Target: a transverse strain of 0.17 % for HfSi (Pnma), to within 0.03 %, by varying the strain along [100] under uniaxial stress. Calculations were done with PBE in VASP. The settings open to us are limited to -1, -0.5, +0.5 and +1 %.

A first calculation at -1 % yields 0.30 %. At this stage the value is too high. Given that a crystal that is stretched in one direction usually shrinks across it, the next setting is +0.5 %, at -0.15 %. From the last two runs, a linear estimate gives roughly -0.57 %. The run at -0.5 %, the closest available, yields 0.15 %. Close enough to 0.17 %, so the search is complete.